The task is to find the pressure at which Al (fcc) has a mean nearest-neighbour distance of 2.71 Å, to within 0.01 Å. The answer is sought through EAM calculations in LAMMPS. The settings open to calculation are restricted to 0, 4, 8 and 16 GPa.

At 0 GPa, the starting point, the result is 2.86 Å. The search has so far produced a value that is too high. Because pressure usually brings the atoms closer together, it proceeds to 8 GPa, where the result is 2.77 Å. A straight line through the last two runs reaches the target at about 13.3 GPa. The nearest available setting, 16 GPa, gives 2.71 Å. This falls within the tolerance of the target, so the search ends.